# PbTe (rock salt): density against share of Pb replaced by Sn

Task: find the share of Pb replaced by Sn at which PbTe (rock salt) has a density of 7.0 g/cm³, within 0.1 g/cm³. The runs use PBEsol in SIESTA 5.4.2. Runs are possible only at 0, 25, 50, 75 and 100 %.

Start at 25 %. The result is 7.8 g/cm³.

This is too high. One run does not show which way to go. So a second run is made at 75 %. It gives 7.0 g/cm³. The value lies within the tolerance, so we stop.